Target: a minimum direct gap of 3.48 eV within 0.10 eV. Candidates: 13 crystals that contain tantalum. Calculations: WC, SIESTA 5.4.2, one at a time. Before these calculations, the structures had been relaxed with PBEsol.

The mean atomic mass of each candidate is already known:

```json
[
  {"candidate": "K2TaNbO6 (Fm-3m)", "mean atomic mass (u)": 44.8},
  {"candidate": "Sr2ScTaO6 (P4/mmm)", "mean atomic mass (u)": 49.7},
  {"candidate": "Ta2O5 (Pmmn)", "mean atomic mass (u)": 63.1},
  {"candidate": "Li16Ta2P8O (R-3)", "mean atomic mass (u)": 27.3},
  {"candidate": "LiTaO3 (R3c)", "mean atomic mass (u)": 47.2},
  {"candidate": "TaNbIn2O8 (P2)", "mean atomic mass (u)": 52.6},
  {"candidate": "TaCoSn2O6 (Fm-3m)", "mean atomic mass (u)": 57.3},
  {"candidate": "Li2TaNbO6 (Fm-3m)", "mean atomic mass (u)": 38.4},
  {"candidate": "Li16Ta2N8O (R-3)", "mean atomic mass (u)": 22.3},
  {"candidate": "ScTaSn2O6 (Fm-3m)", "mean atomic mass (u)": 55.9},
  {"candidate": "TaVCu6Se8 (P-4m2)", "mean atomic mass (u)": 77.8},
  {"candidate": "Na2TaNbO6 (Fm-3m)", "mean atomic mass (u)": 41.6},
  {"candidate": "LaTaN2O (Fmmm)", "mean atomic mass (u)": 72.8}
]
```

Trend for crystals that contain tantalum from earlier results: higher mean atomic mass, mostly smaller minimum direct gap. The candidates are chosen accordingly.

1. First, Li16Ta2P8O. Result: 1.90 eV.
2. Since the last result is too low, the next candidate has a lower mean atomic mass: Li16Ta2N8O, at 22.3 u, giving 3.51 eV.

The target is 3.48 eV, and this crystal meets it. Total: two runs.